Among 11 crystals of three elements, a crystal is sought whose volume per atom equals 13.75 Å³, within 0.40 Å³. Each candidate is calculated in turn with PBE+TS in VASP 6.6.1. Listed below is the mean atomic mass of each candidate, known before the search.

| candidate | structure | mean atomic mass (u) |
|---|---|---|
| Ti3AlC | Pm-3m | 36.5 |
| YNi2P2 | I4/mmm | 53.6 |
| NaCrO2 | R-3m | 26.7 |
| RbCdF3 | cubic perovskite | 51.0 |
| BPO4 | I-4 | 17.6 |
| CaMn2P2 | P-3m1 | 42.4 |
| BaTiO3 | P4mm | 46.6 |
| SrAuSi3 | I4mm | 73.8 |
| NaCN | Imm2 | 16.3 |
| BiClO | P4/nmm | 86.8 |
| Sr3SnO | Pm-3m | 79.5 |

Earlier results for crystals of three elements show that those with a higher mean atomic mass mostly have a larger volume per atom, and this guides the choice.

1. The first candidate is NaCrO2, with a calculated volume per atom of 9.63 Å³.
2. A higher mean atomic mass is needed after this low result, and RbCdF3, at 51.0 u, is calculated next, giving 17.01 Å³.
3. A straight line through the last two results places the target at a mean atomic mass of about 40.3 u. Of the remaining candidates, CaMn2P2 comes closest (42.4 u), and it gives 15.73 Å³.
4. Joining the last two results by a straight line gives a mean atomic mass of roughly 29.1 u for the target. With a mean atomic mass of 36.5 u, Ti3AlC is the closest of those left, and its result is 13.62 Å³.

Since its value falls within the tolerance, this crystal is the one sought.